The task is to find, among 11 crystals of space group Pm that contain oxygen, a crystal whose volume per atom is 24.7 Å³ to within 0.5 Å³. I run PBE calculations in the unnamed code for one candidate after another.

For every candidate I already know the mean atomic mass, as the following table shows.

| candidate | mean atomic mass (u) |
|---|---|
| BaCdSeO | 86.18 |
| Mg3Zn4CdO8 | 35.93 |
| Ta2NbBiO10 | 58.84 |
| BaHgSeO | 108.22 |
| HfMoO5 | 50.63 |
| MgZn3O4 | 35.56 |
| La2LuYO6 | 63.77 |
| RbNaH2O2 | 23.75 |
| TiRuW2O8 | 53.72 |
| BaZnSeO | 74.42 |
| CdNi3Ge4O8 | 44.19 |

Within crystals of space group Pm that contain oxygen, the earlier data show that a higher mean atomic mass usually means a larger volume per atom. This guides which crystal I look at next. The first candidate is MgZn3O4. Its volume per atom comes out as 12.3 Å³. Since the value is too low, I choose a crystal with a higher mean atomic mass, namely BaCdSeO at 86.18 u. Its result is 24.9 Å³. With this crystal I have found the one with 24.7 Å³, after two runs in all.